The question here is which of 14 films that contain magnesium has an ionisation energy of 3.9 eV, within 0.1 eV. The ionisation energy is calculated with PBEsol in Quantum ESPRESSO 7.5, one candidate at a time.

For each candidate the band gap is already known from earlier calculations. These values are collected below.

```
candidate	crystal structure	film	band gap (eV)
MgHf2O5(001)	Cmcm	10.4 Å	3.552
CaMgSi(001)	Pnma	4.1 Å	0.460
MgCd4Se4S(100)	Imm2	8.5 Å	1.519
Mg3Zn2O5(001)	Immm	22.5 Å	1.394
MgCd2O3(11-20)	P3m1	3.4 Å	1.758
MgSnO3(11-20)	R-3	10.6 Å	1.394
Mg3ZnS4(11-20)	R-3m	9.1 Å	1.279
Mg3NiC4(010)	Immm	8.6 Å	0.264
MgSnN2(11-20)	R3m	6.8 Å	0.407
MgPbSeS(11-20)	R3m	6.0 Å	0.886
MgS(110)	rock salt	11.0 Å	1.758
MgCd4Te2Se3(11-20)	R3m	8.8 Å	1.505
MgCdSe2(11-20)	R3m	6.4 Å	1.979
CaMgC2N4(010)	C2/m	8.6 Å	3.063
```

Earlier results help here. Among films that contain magnesium, those whose band gap is larger mostly have an ionisation energy that is higher, and this guides the choice.

For Mg3Zn2O5(001), the first candidate, the result is 4.3 eV. Since the result is too high, we move to MgPbSeS(11-20), whose band gap of 0.886 eV is smaller. Its result is 4.5 eV. Here the rule of thumb fails: MgPbSeS(11-20) lies further from the target, which shows that the band gap is not the only factor. Since the result is too high, we move to Mg3NiC4(010), whose band gap of 0.264 eV is smaller. Its result is 3.9 eV. This is the crystal we wanted, and the search ended after three runs.